## Finding the thickness of a film with (110) faces that gives Li2ClF (P4/mmm) a chosen ionisation energy

Target: an ionisation energy of 7.815 eV for Li2ClF (P4/mmm), within 0.003 eV, reached by adjusting the thickness of a film with (110) faces. Method: r2SCAN, in the unnamed code. Within this protocol, a run can be made at each of 7.1, 11.8, 16.5 and 21.2 Å, and at no setting outside this list.

We begin at 7.1 Å, which yields 7.701 eV. At the outer end of the range, the first run fell short of the target. This leaves one direction open, and the protocol continues with 11.8 Å. The value obtained there is 7.814 eV. This value satisfies the tolerance, so the protocol stops at this point.